### Finding the biaxial strain in the (001) plane that gives CuAg2C3S3N3 (Cm) a chosen band gap

Here the biaxial strain in the (001) plane serves as the setting to be tuned. The goal is a band gap of 2.019 eV for CuAg2C3S3N3 (Cm), within 0.010 eV, as calculated with PBEsol in VASP 6.6.1. The search is restricted to 0, +1.2, +2.4 and +3.6 %, since runs are possible at these settings alone.

The first run, at 0 %, gives 2.040 eV.

The first run was made at an extreme setting. Its result was too high. This left only the settings on one side as candidates. The next choice was +2.4 %, which gave 1.941 eV.

The runs at 0 % and +2.4 % enclose the target. The intermediate setting +1.2 % gives 1.990 eV.

The search ends without a setting that meets the target. The results for the neighbouring settings 0 % and +1.2 % enclose the target of 2.019 eV. Both lie outside the tolerance. The better of the two is 0 %, which gives 2.040 eV. Interpolating linearly between them gives about +0.5 % for the target.

The complete set of runs is given below in the order of execution.

```
strain (%),band gap (eV)
0,2.040
2.4,1.941
1.2,1.990
```